The Fermi velocity of W (bcc) as a function of pressure

The question is which pressure gives W (bcc) a Fermi velocity of 8.3 ×10⁵ m/s, within 0.1 ×10⁵ m/s. Runs at several settings with PBE in FLEUR answer it. For reference, the available settings are 0, 5, 10 and 20 GPa, and no others.

The first run, at 0 GPa, gives 7.9 ×10⁵ m/s.

Since the first run already used the outermost setting and fell short, only one side of the range is left to try. With 5 GPa, the value comes out at 8.0 ×10⁵ m/s.

From the last two runs, a linear estimate gives roughly 20.0 GPa. The next run is at 20 GPa, the nearest available setting, with a result of 8.3 ×10⁵ m/s.

That is close enough to the target of 8.3 ×10⁵ m/s, and the search stops here.

Below, the runs described in this text are set out in the order they were done.

| pressure (GPa) | mean Fermi velocity (×10⁵ m/s) |
|---|---|
| 0 | 7.9 |
| 5 | 8.0 |
| 20 | 8.3 |